Selecting crystals of space group P-3m1 by their effective hole mass

We sought the crystal among 8 crystals of space group P-3m1 whose effective hole mass is 0.606 mₑ, within 0.020 mₑ. The effective hole mass was calculated for one candidate at a time with GLLB-SC in GPAW 26.7.0. Structural relaxation was carried out earlier with a separate method, PBEsol.

For each candidate, the band gap has been calculated previously. The values are collected below.

\begin{tabular}{lr}
\hline
candidate & band gap (eV) \\
\hline
CaMg2Bi2 & 1.4 \\
BaCa2S3 & 4.0 \\
BaCa2Sb2 & 2.4 \\
CaZn2P2 & 1.6 \\
Mg3AsP & 2.4 \\
Ca3P2 & 2.2 \\
BaMg2Bi2 & 1.5 \\
CaCd2P2 & 1.9 \\
\hline
\end{tabular}

In earlier results for crystals of space group P-3m1, crystals whose band gap is larger mostly have a larger effective hole mass. We rely on this trend when selecting candidates.

The first candidate was BaCa2Sb2, with an effective hole mass of 0.569 mₑ. Since the value was below the target, we chose a crystal with a larger band gap. The choice was BaCa2S3, at 4.0 eV, which gave 0.600 mₑ. It is therefore the crystal that was looked for. The search required two runs.